## Finding the right pressure for the volume per atom of RuPbO3 (cubic perovskite)

In this part we want to find the pressure at which the volume per atom of RuPbO3 (cubic perovskite) reaches 12.28 Å³, within 0.03 Å³. To answer this we ran calculations with PBE in GPAW 26.7.0. The calculations could be done at 0, 2.5, 5, 7.5 and 10 GPa only.

The run at 0 GPa comes out at 12.65 Å³. So far the value is too high. We know that pressure lowers the volume per atom, so the next step was 5 GPa, which gave 12.28 Å³. This meets the target of 12.28 Å³ within the tolerance, which ends the search.